The task is to find the share of Zn replaced by Be that gives ZnSe (zinc blende) a volume per atom of 19.68 Å³, to within 0.30 Å³. The runs use PBEsol in Quantum ESPRESSO. Calculations are available only at the following settings: 0, 25, 50, 75 and 100 %.

The search begins at 100 %, with a result of 16.90 Å³. Starting at an extreme setting gave a value below the target. The remaining candidates therefore all lie on one side, and 50 % is tried next. The result is 19.48 Å³. The search is complete, since the result now meets the target of 19.68 Å³ within the tolerance. It used two runs.